For MgZnAl4O8 (F-43m), the biaxial strain in the (001) plane is sought at which the band gap equals 4.31 eV within 0.02 eV. The search uses PBEsol as implemented in VASP 6.6.1. Calculations can be run only at the following settings: 0, +1.2, +2.4 and +3.6 %.

The first run, at +2.4 %, gives 4.19 eV. The value is too low. With only one point there is no indication of direction, so a second run follows at +3.6 %, giving 4.08 eV. A straight line through the last two runs reaches the target at about +1.1 %. The nearest available setting is +1.2 %, which gives 4.31 eV. That lies within tolerance of the target of 4.31 eV, and the search stops after three runs.